For 9 crystals of space group R3m that contain nitrogen, the mean nearest-neighbour distance is computed candidate by candidate with PW91 in SIESTA until one reaches 2.2583 Å within 0.0200 Å. Known values of mean atomic mass for all candidates are as follows.

```
candidate,mean atomic mass (u)
InBN2,38.4
MgGeN2,31.2
ZrHfCN,73.9
MgSnN2,42.8
B2PN,16.7
MgSiN2,20.1
B2AsN,27.6
Ti4VCN4,31.0
Ga8SbP5N2,53.9
```

The selection is guided by earlier results for crystals of space group R3m that contain nitrogen: in these, mean atomic mass and mean nearest-neighbour distance mostly increase together. Starting with InBN2, the mean nearest-neighbour distance is 1.7238 Å. The last value lies below the target. Moving to a higher mean atomic mass, ZrHfCN (73.9 u) is calculated, and 2.3060 Å is obtained. This is above the target, so the next candidate has a lower mean atomic mass: Ga8SbP5N2, with a mean atomic mass of 53.9 u. It gives 2.2612 Å. As this result lies within tolerance of the target value, this crystal is the one sought.